### Searching single layers for a target electron affinity

We search 11 single layers for one with an electron affinity of 3.63 eV within 0.06 eV, calculating the electron affinity with PBE0@PBE in GPAW for one candidate at a time. Before these calculations, the crystal structures are relaxed with PBE+D3(BJ).

The table below lists the band gap of each candidate from earlier calculations.

| candidate | band gap (eV) |
|---|---|
| InSe | 3.01 |
| Zr3HfSe8 | 1.92 |
| SnSe2 | 2.08 |
| Hf2Se3S | 2.00 |
| InTe | 2.87 |
| InS | 3.41 |
| ZnCdCl4 | 6.22 |
| Bi2Te2Se | 1.96 |
| NaGeI3 | 4.37 |
| Zr2HfSe6 | 1.91 |
| GeP | 2.98 |

Earlier results for single layers show that those with a larger band gap mostly have a smaller electron affinity, and this trend guides the choice among the candidates. The first candidate, SnSe2, gives 4.73 eV. The value exceeds the target, and we choose NaGeI3, whose band gap is larger at 4.37 eV. It gives 2.54 eV. A linear estimate from the last two points suggests a band gap near 3.23 eV. The closest remaining candidate is InS, at 3.41 eV, giving 3.88 eV. Search terminated without result. From the results so far and the search rule, the sought crystal should have a band gap between 3.41 eV and 4.37 eV. None of the untried candidates falls in this interval. Closest value obtained: 3.88 eV, for InS.